# Tuning the pressure to reach a chosen density for CuO2 (Fd-3m)

The exercise asked at which pressure the density of CuO2 (Fd-3m) reached 4.648 g/cm³, within 0.020 g/cm³. Calculations with SevenNet-0 in SevenNet were used to answer it. The available settings were 0, 2, 4 and 8 GPa, and no calculations were made between or beyond them.

A first run was made at 4 GPa. It gave 4.734 g/cm³.

At this stage the value was too high. It is known that pressure raises the density. The search therefore continued with 0 GPa, and the result was 4.533 g/cm³.

According to a straight line through the two latest points, the target lay near 2.3 GPa. A run at 2 GPa, as close to this as possible, gave 4.636 g/cm³.

This met the target: at 2 GPa the result was 4.636 g/cm³.